Task: find the strain along [010] under uniaxial stress at which the band gap of NaGe2N3 (Cmc2_1) reaches 2.37 eV, within 0.01 eV. Calculations with PBE in Quantum ESPRESSO answer this. Only the following settings are available for runs: -2.25, -1.5, -0.75 and 0 %.

The search begins at 0 %, with a result of 2.30 eV.

The opening run at the end of the available range fell short of the target. With one side excluded, -0.75 % is tried next. It gives 2.34 eV.

A straight-line estimate gives about -1.31 %. The nearest setting, -1.5 %, yields 2.37 eV.

The result lies within the tolerance, and no further runs are needed.